Finding a target density within crystals of three elements

The task is to find, among 11 crystals of three elements, a crystal whose density is 5.611 g/cm³, within 0.100 g/cm³. Each candidate is calculated in turn with PBE as implemented in VASP.

The mean atomic mass of each candidate is already known and is listed below.

| candidate | mean atomic mass (u) |
|---|---|
| TiInSe3 (cubic perovskite) | 79.9 |
| In3GeO2 (P6mm) | 74.8 |
| Zr3TiB4 (Im-3m) | 45.6 |
| KZr2Cl6 (P-3m1) | 48.2 |
| MgZnTe3 (cubic perovskite) | 94.5 |
| Al4B3Sb (P6/mmm) | 32.8 |
| GaSb2Te2 (P6/mmm) | 113.7 |
| MgSI (P-6m2) | 61.1 |
| ScGa2N3 (Cmc2_1) | 37.7 |
| AlSi2B4 (P6/mmm) | 18.1 |
| Sc2ZrAs3 (P6/mmm) | 67.7 |

Earlier results for crystals of three elements show that those with a higher mean atomic mass mostly have a higher density. This tendency guides the choice among the candidates.

Starting with Al4B3Sb, we obtain a density of 3.506 g/cm³. Since the result is too low, the next candidate should have a higher mean atomic mass. We choose TiInSe3, with 79.9 u, and obtain 5.210 g/cm³. The last two results define a straight line that reaches the target at a mean atomic mass of about 91.0 u. The nearest candidate still available is MgZnTe3, with 94.5 u, and its result is 5.169 g/cm³. The result for MgZnTe3 moved away from the target, against the rule of thumb, so the mean atomic mass is not all that counts. The search continues. With the result below the target, we continue with GaSb2Te2, whose mean atomic mass is higher at 113.7 u. It gives 5.669 g/cm³. This crystal matches the target of 5.611 g/cm³ within the tolerance and is the one that was looked for.